This search covers 12 films that contain germanium, and the aim is a surface energy of 0.514 J/m² within 0.040 J/m². Candidates are calculated one by one with LDA in SIESTA. From earlier calculations, the mean nearest-neighbour distances of the candidates are as follows.

| candidate | crystal structure | film | mean nearest-neighbour distance (Å) |
|---|---|---|---|
| GeO2(0001) | P3_121 | 9.4 Å | 1.753 |
| MgGeAs2(110) | I-42d | 10.6 Å | 2.452 |
| CrGeTe2(001) | Pnnm | 8.1 Å | 2.720 |
| Ge2TeS(11-20) | R3m | 6.0 Å | 2.500 |
| BeGeAs2(11-20) | R3m | 5.7 Å | 2.266 |
| GeSn2C(11-20) | P3m1 | 5.9 Å | 2.182 |
| MgGeO3(001) | Pnma | 5.0 Å | 1.868 |
| NiGe(100) | Pnma | 10.6 Å | 2.331 |
| NiPtSiGe(110) | Pmc2_1 | 9.1 Å | 2.317 |
| GeSnTeSe(11-20) | R3m | 6.3 Å | 2.657 |
| GeSb2Te4(10-11) | R-3m | 7.3 Å | 2.839 |
| GeSnO4(100) | Cmmm | 9.8 Å | 1.914 |

Earlier results for films that contain germanium show that those with a larger mean nearest-neighbour distance mostly have a lower surface energy, and this guides the choice.

For GeSnO4(100), the first candidate, the surface energy comes out as 1.516 J/m². Since the result is above the target, the next candidate has a larger mean nearest-neighbour distance. The choice is Ge2TeS(11-20) (2.500 Å), which gives 0.558 J/m². With the result too high, GeSnTeSe(11-20) is chosen for its larger mean nearest-neighbour distance of 2.657 Å. It yields 0.582 J/m². This does not follow the rule of thumb: GeSnTeSe(11-20) lies further from the target than before, so more than the mean nearest-neighbour distance is involved. The search continues. With the result too high, CrGeTe2(001) is chosen for its larger mean nearest-neighbour distance of 2.720 Å. It yields 0.619 J/m². Moving away from the target, the result for CrGeTe2(001) goes against the rule of thumb, and the mean nearest-neighbour distance is evidently not all that counts. The search goes on. With the result too high, GeSb2Te4(10-11) is chosen for its larger mean nearest-neighbour distance of 2.839 Å. It yields 0.489 J/m². This crystal is the one the search was looking for, found after five runs.